At what pressure does the mean nearest-neighbour distance of PtTeSe (P3m1) reach 2.6065 Å, within 0.0004 Å? We answer this with r2SCAN+rVV10 calculations in VASP. We can carry out calculations at 0, 0.5, 1, 1.5 and 2 GPa, and at no other settings.

Starting at 0 GPa, we obtain 2.6081 Å.

Because pressure usually brings the atoms closer together, a result that is too high calls for a move towards 0.5 GPa. That run gives 2.6063 Å. That meets the tolerance, and the search finishes after two runs.